For BeTe (zinc blende), we look for the biaxial strain in the (001) plane at which the isotopically pure lattice thermal conductivity at 300 K comes to 177.6 W/(m K), allowing 1.0 W/(m K) either way. We use PBEsol in VASP 6.6.1 for each calculation. The available settings are 0, +0.75, +1.5 and +2.25 %, and runs can only be done at these values.

The calculation at +0.75 % comes first and gives 168.8 W/(m K). This value is below the target. With only one run, we cannot yet tell which direction helps, so we try 0 % next and get 178.1 W/(m K).

That is close enough to the target of 177.6 W/(m K), so the search stops here after two runs. An interpolation between the runs puts the exact value of 177.6 W/(m K) at about +0.040 %.